At what strain along [0001] under uniaxial stress does Al5SbAs4 (R3m) get a minimum direct gap of 0.73 eV, within 0.01 eV? Calculations with PBEsol in VASP 6.6.1 answer that. Keep in mind that calculations could only be done for -0.8, 0, +0.8 and +1.6 %.

The first run, at +1.6 %, gives 0.59 eV.

With the first run at the end of the range already too low, the search could only move one way. Running +0.8 % gave 0.65 eV.

A straight line through the last two runs reaches the target at about -0.27 %. The nearest available setting is 0 %, which gives 0.71 eV.

Still short of the target after a step the right way, so the run goes on to -0.8 %. It gives 0.76 eV.

Since -0.8 % and 0 % are adjacent settings and their results straddle 0.73 eV without either landing within tolerance, there is nothing more to try. The nearest is 0 %, giving 0.71 eV. Drawing a straight line between the two gives about -0.32 %.

The full list of runs, kept in the order they were carried out, is below.

| strain (%) | minimum direct gap (eV) |
|---|---|
| 1.6 | 0.59 |
| 0.8 | 0.65 |
| 0 | 0.71 |
| -0.8 | 0.76 |